Search among crystals of three elements for a target mean nearest-neighbour distance

The question is which of 12 crystals of three elements has a mean nearest-neighbour distance of 2.59 Å, within 0.01 Å. The mean nearest-neighbour distance is calculated for one candidate at a time with PBE+D3(BJ) in GPAW.

Already available for all candidates is the mean atomic mass, as listed below.

```
candidate         mean atomic mass (u)
Mo2SeS3 (Pmm2)                    61.2
BaGeAs2 (P3m1)                    90.0
NbPBr (P-6m2)                     67.9
In4Se3S (P3m1)                    91.0
Be2BiI (P3m1)                     88.5
MoAsI (Pnma)                      99.3
MgHgCl4 (P-4m2)                   61.1
ScTaCl8 (P2)                      51.0
PtSnS4 (P-3m1)                    73.7
Mo2SeS3 (P3m1)                    61.2
Hf3TeSe5 (P3m1)                  117.5
CuTe2Br (P2_1/c)                  99.7
```

For crystals of three elements, earlier results indicate that the mean nearest-neighbour distance is mostly larger when the mean atomic mass is higher. This trend was applied when selecting candidates.

The first candidate is Mo2SeS3 (Pmm2), for which 2.42 Å is obtained.

The value lies below the target, and a candidate with a higher mean atomic mass is taken: In4Se3S (91.0 u), which gives 2.62 Å.

Following a straight line through the last two results, a mean atomic mass of about 86.5 u should fit. Be2BiI, with 88.5 u, is the nearest remaining and gives 2.46 Å.

Too low a value is found, so the search moves to a higher mean atomic mass. For BaGeAs2, with 90.0 u, 2.58 Å is obtained.

This crystal matches the target of 2.59 Å within the tolerance and is taken as the result of the search.